Which pressure gives K3IO (Pm-3m) a minimum direct gap of 2.54 eV? A deviation of up to 0.03 eV is accepted. The minimum direct gap is calculated with HSE06 in Quantum ESPRESSO. All crystal structures had been relaxed with PBEsol before these calculations. The available settings are 0, 2, 4 and 6 GPa. No others can be computed.

At 0 GPa, the result is 2.34 eV. The result is too low, and the first run sat at the edge of the range. So only one direction is left. Running 4 GPa gives 2.74 eV. The linear estimate from the last two runs is about 2.0 GPa. We take 2 GPa, the nearest available, and obtain 2.56 eV. The target is 2.54 eV, and this result lies within the tolerance. We stop here.